**Looking among crystals of space group P3m1 for one with the wanted minimum optical phonon frequency**

The task is to pick out, from 14 crystals of space group P3m1, a crystal whose minimum optical phonon frequency is 56.65 cm⁻¹ within 7.00 cm⁻¹. Each candidate is calculated in turn with PET-OMat-S, using UPET 0.3.1. We already have the bulk modulus of each candidate from earlier calculations. I have listed them here:

| candidate | bulk modulus (GPa) |
|---|---|
| Zn5CdSeS5 | 62.5 |
| Cd2AsCl | 23.9 |
| CoCuPt | 185.9 |
| Al4Ni3Cu2Ir | 140.9 |
| ScAl2InN4 | 151.8 |
| Cd2PCl | 24.6 |
| TiGeSnC | 82.0 |
| CdCuS2 | 61.9 |
| Al3CuIr | 131.6 |
| MgCdTe2 | 34.8 |
| GaTlAsP | 51.4 |
| TiVC | 173.9 |
| Al4In4Sb5As3 | 46.2 |
| TiNbC | 166.8 |

In earlier results for crystals of space group P3m1, the ones with a higher bulk modulus were mostly also the ones with a higher minimum optical phonon frequency, and that guided the order of the search. The first candidate was Al4In4Sb5As3, with a minimum optical phonon frequency of 20.32 cm⁻¹. That is too low, so the next candidate has a higher bulk modulus: TiGeSnC, with 82.0 GPa. It gave 60.20 cm⁻¹. Since that is close enough to 56.65 cm⁻¹, this crystal is the one the search was meant to find, and the search ends after two runs.